**Selecting among crystals of space group Pm a crystal with a prescribed effective hole mass**

From 12 crystals of space group Pm, a crystal is to be identified whose effective hole mass is 1.80 mₑ, within 0.08 mₑ. The effective hole mass is obtained one candidate at a time from PBE calculations in VASP 6.6.1. The table below lists the band gap of each candidate, as obtained in earlier calculations.

```
candidate    band gap (eV)
YAl3O6                3.49
Al8As7P               1.40
ZrSi2GeO8             1.55
AlGaIn4P6             0.81
Mn2ZnCdS4             0.54
ZrHf2Pb3O9            2.65
La3LuO6               3.78
LaLu2BiO6             3.11
AlIn2BN4              0.77
Al2BAsN4              1.31
Cd8Te3Se2S3           0.38
AlGa5P6               1.59
```

Among crystals of space group Pm, a larger band gap has in earlier results mostly gone with a larger effective hole mass, and the search is guided accordingly.

1. The first candidate is Mn2ZnCdS4, whose effective hole mass comes out as 0.36 mₑ.
2. The value is too low. Taking LaLu2BiO6 next, whose band gap is 3.11 eV and thus larger, gives 1.78 mₑ.

This crystal therefore satisfies the condition, and the search ends after two runs.